The question is at which strain along [1-100] under uniaxial stress the mean nearest-neighbour distance of Li2MnN2 (P-3m1) reaches 1.962 Å, within 0.001 Å. We answer it with PET-OMat-S calculations in UPET. The available runs are at -1.5, -0.75, 0, +0.75 and +1.5 % only.

The first calculation is at 0 %, and it gives 1.958 Å.

The current value is too low, and stretching a crystal usually moves its atoms apart. So the next run uses +1.5 %. The result is 1.961 Å. That is inside the tolerance. No further runs are needed.